For Ti2BrN (P-6m2), the in-plane stress is to be brought to 3.2 GPa, within 0.7 GPa, by choice of biaxial strain in the (0001) plane. Each run is a calculation with PBEsol in the unnamed plane-wave code. Admissible settings: -2, -1, +1 and +2 %. No intermediate values can be computed.

The search begins at +2 %, where the value is 6.8 GPa. The last result is too high, and more stretching needs more tensile stress. Accordingly, +1 % is tried next. It yields 3.5 GPa. The deviation from the target 3.2 GPa is within the tolerance. The search ends here.